Among 12 sheets that contain oxygen, one is to be found whose effective electron mass equals 0.144 mₑ within a tolerance of 0.030 mₑ. The candidates are calculated one after another, with PBE+D3(BJ) in Quantum ESPRESSO 7.5. Earlier calculations provide the minimum direct gap for every candidate, as given in the following table.

<table>
<tr><th>candidate</th><th>form</th><th>minimum direct gap (eV)</th></tr>
<tr><td>Sb2IBrO2</td><td>single layer</td><td>1.92</td></tr>
<tr><td>LaIO</td><td>2 layers</td><td>3.34</td></tr>
<tr><td>InBrO</td><td>single layer</td><td>2.46</td></tr>
<tr><td>InClO</td><td>2 layers</td><td>2.79</td></tr>
<tr><td>Tl2O</td><td>single layer</td><td>0.97</td></tr>
<tr><td>Mg4H2O5</td><td>2 layers</td><td>2.62</td></tr>
<tr><td>CaH2O2</td><td>3 layers</td><td>3.73</td></tr>
<tr><td>MgH2O2</td><td>3 layers</td><td>3.35</td></tr>
<tr><td>SrH4O3</td><td>2 layers</td><td>4.19</td></tr>
<tr><td>Bi2S2O</td><td>single layer</td><td>0.96</td></tr>
<tr><td>PbO</td><td>3 layers</td><td>2.43</td></tr>
<tr><td>LiIO4</td><td>single layer</td><td>2.89</td></tr>
</table>

Earlier results for sheets that contain oxygen show a tendency for a larger minimum direct gap to go with a larger effective electron mass, and this tendency guides the search. The first candidate chosen is CaH2O2. Its effective electron mass is calculated as 0.820 mₑ. This is too high, so a crystal with a smaller minimum direct gap is taken next: Sb2IBrO2, whose minimum direct gap is 1.92 eV. It gives 0.221 mₑ. As the result is too high, Tl2O is taken next, its minimum direct gap of 0.97 eV being smaller. The calculation gives 0.134 mₑ. For Tl2O, a value of 0.134 mₑ is found, which meets the target. The search is therefore complete after three runs.